At which pressure does the mean nearest-neighbour distance of HgPb2Se3 (P-3m1) reach 3.01 Å, to within 0.01 Å? Calculations with MACE-MPA-0 in MACE answer the question. The available runs cover 0, 1.5, 3 and 6 GPa and nothing in between.

We start at 3 GPa and obtain 2.96 Å.

So far the result is too low, and pressure usually brings the atoms closer together. That points the search toward 1.5 GPa, where the value becomes 2.98 Å.

A straight line through the last two runs reaches the target at about −0.7 GPa. The nearest available setting is 0 GPa, which gives 3.01 Å.

This lies close enough to the target to end the search.